### Locating the biaxial strain in its plane at which InS (single layer) attains a given band gap

At what biaxial strain in its plane does the band gap of InS (single layer) reach 3.15 eV, within 0.03 eV? We answer this with PBE0@PBE calculations in GPAW 26.7.0. The calculations start from structures that had been relaxed with PBEsol. Runs are limited to -1.5, -0.75, 0, +0.75 and +1.5 %, and no intermediate settings are available.

The initial calculation at 0 % yields 3.46 eV. As the result is too high and the direction of change is not yet known, a second calculation follows at +1.5 %. It yields 3.17 eV. This lies within the tolerance, and the search is complete after two runs in total.